Finding a crystal with a given minimum direct gap among films with (010) faces

The goal is a minimum direct gap of 0.781 eV, within 0.100 eV, among 9 films with (010) faces. Each candidate is calculated in turn, using PBEsol in VASP.

Known values of the mean nearest-neighbour distance, taken from earlier calculations, are given for all candidates in the table.

\begin{tabular}{lrrr}
\hline
candidate & crystal structure & film & mean nearest-neighbour distance (Å) \\
\hline
Ga3As2P(010) & Imm2 & 11.8 Å & 2.3805 \\
Al5InAs3P3(010) & Cm & 12.0 Å & 2.3933 \\
ZrO2(010) & Pnma & 8.0 Å & 1.9583 \\
KSeCN(010) & Pbcm & 16.7 Å & 1.7620 \\
Sr3As4(010) & Fdd2 & 8.9 Å & 2.7534 \\
Ga5SbAs2P2(010) & Cm & 8.0 Å & 2.3869 \\
Ga2InAs3(010) & Cmc2\_1 & 10.6 Å & 2.4560 \\
GaInAsP(010) & Pm & 6.1 Å & 2.4196 \\
GaIn3N4(010) & Cm & 8.6 Å & 2.0147 \\
\hline
\end{tabular}

Guiding the search is a trend seen earlier in films with (010) faces, whose members with a larger mean nearest-neighbour distance mostly show a smaller minimum direct gap.

We start with KSeCN(010), which gives 3.657 eV. The value lies above the target. Next is Ga3As2P(010), whose mean nearest-neighbour distance of 2.3805 Å is larger, and it gives 1.292 eV. A linear estimate based on the last two results gives a mean nearest-neighbour distance of about 2.5141 Å. Of the remaining crystals, Ga2InAs3(010) is closest at 2.4560 Å, and its result is 0.822 eV. The search is therefore over: this crystal meets 0.781 eV.